Finding a target electronic permittivity among crystals that contain fluorine

Using PBE in VASP 6.6.1, we calculate the electronic permittivity of 10 crystals that contain fluorine one by one until a value of 5.720, within 0.040, is found.

As a starting point, earlier calculations supply the minimum direct gap of each candidate, summarised below.

| candidate | structure | minimum direct gap (eV) |
|---|---|---|
| Ba2NF | P-3m1 | 1.7 |
| NaInF4 | R-3m | 4.2 |
| BaSr3F8 | Pm-3m | 6.7 |
| CdHOF | P6_3mc | 2.2 |
| CsHgF3 | cubic perovskite | 2.4 |
| Cs2NiF6 | Fm-3m | 1.8 |
| SnF2 | P4_12_12 | 3.9 |
| NaSbF4 | R-3m | 3.7 |
| BaSrF4 | P4/mmm | 6.5 |
| NaScF4 | R-3m | 6.1 |

The search is guided by a trend seen in earlier results for crystals that contain fluorine, namely that those with a larger minimum direct gap mostly have a lower electronic permittivity.

For SnF2, the first candidate, the calculation yields 3.213.

The result lies below the target, and we therefore turn to a crystal with a smaller minimum direct gap: Ba2NF, whose minimum direct gap is 1.7 eV. It gives 5.717.

Since the result falls within the tolerance, the search ends with this crystal.